# How the strain normal to the plane of ZrCu (CsCl type) depends on biaxial strain in the (111) plane

We want the biaxial strain in the (111) plane at which ZrCu (CsCl type) has a strain normal to the plane of 3.708 %, give or take 0.300 %. I used PBEsol in VASP 6.6.1 to find it. At the moment the only settings I can compute are -3, -1.5, +1.5 and +3 %.

I started at +3 %. That gives −2.652 %. The current value is too low. The relevant fact here is that a crystal that is stretched in a plane usually gets thinner across it. Following it, the next setting is −1.5 %. That run gives 1.640 %. The linear estimate from the last two runs is about −3.7 %. I used −3 %, the closest setting, and got 3.537 %. That result meets the target within the tolerance. No further runs are needed.